Dependence of the lattice parameter b of MgZr2Hf (Pmm2) on pressure

For MgZr2Hf (Pmm2), the pressure that gives a lattice parameter b of 5.0254 Å within 0.0070 Å is determined with PET-MAD-S 1.6, using UPET. Runs are possible only at the following settings: 0, 2, 4, 6 and 8 GPa.

The search is started at 0 GPa, where 5.1682 Å is obtained. Because pressure usually shortens the lattice parameters, and the value so far is too high, the search was moved to 4 GPa. A value of 5.0911 Å was found.

A straight-line estimate through the last two points gives about 7.4 GPa. The nearest available setting is 8 GPa, and it yields 5.0252 Å. The tolerance is met, and the search is concluded after three runs.